Search over pressure for a target mean nearest-neighbour distance in Sr2IrO4 (I4/mmm)

For Sr2IrO4 (I4/mmm) we set out to find the pressure at which its mean nearest-neighbour distance reaches 2.1134 Å, within 0.0010 Å, by calculation with r2SCAN in VASP 6.6.1. Our runs are restricted to 0, 1.5, 3 and 4.5 GPa, which means any answer must come from among these points.

We began at 0 GPa and obtained 2.1251 Å. Since pressure usually brings the atoms closer together, and the value found so far was too high, the search shifted to 3 GPa, where the result was 2.1103 Å. Since the results at 0 GPa and 3 GPa bracket the target, the next run was placed at 1.5 GPa, in between, and gave 2.1174 Å. The settings 1.5 GPa and 3 GPa are neighbours, and the target of 2.1134 Å lies between their results, yet both miss it by more than the tolerance allows. The closest result came from 3 GPa, at 2.1103 Å, and a linear interpolation suggests the target would be reached at about 2.3 GPa.